This section searches 14 crystals of space group Fm-3m that contain chlorine for one with a band gap of 2.26 eV within 0.20 eV. Each candidate's band gap is calculated in turn with PBE, using VASP. Note on method: the structures were relaxed with PBEsol ahead of, and independently of, the calculations reported here.

The search is guided by the mean atomic mass, which is already known for all candidates:

| candidate | mean atomic mass (u) |
|---|---|
| Cs2YAgCl6 | 67.53 |
| K2ReCl6 | 53.01 |
| K2WCl6 | 52.75 |
| K2GaAgCl6 | 46.85 |
| Cs2HfCl6 | 73.00 |
| K2MoCl6 | 42.98 |
| Rb2SnCl6 | 55.82 |
| K2TaCl6 | 52.43 |
| MgAg6Cl8 | 63.67 |
| Rb2SbCl6 | 56.16 |
| Cs2ScTlCl6 | 72.79 |
| Cs2TiCl6 | 58.49 |
| Rb2ScTlCl6 | 63.30 |
| K2SnCl6 | 45.51 |

Among crystals of space group Fm-3m that contain chlorine, a higher mean atomic mass has mostly gone with a larger band gap in earlier results. This trend is used to choose which candidate to try. First to be calculated is Cs2HfCl6, with a band gap of 4.19 eV. The result lies above the target. The next choice, Rb2ScTlCl6, has a lower mean atomic mass of 63.30 u and gives 3.23 eV. A straight line through the two most recent results gives an estimated mean atomic mass of 53.50 u for the target. K2ReCl6, whose mean atomic mass of 53.01 u is the nearest available, gives 0.88 eV. Linear estimate from the last two results: mean atomic mass about 59.05 u. Closest remaining candidate: Cs2TiCl6, at 58.49 u. Result: 2.26 eV. This meets the target of 2.26 eV to within tolerance, and the search among the crystals ends.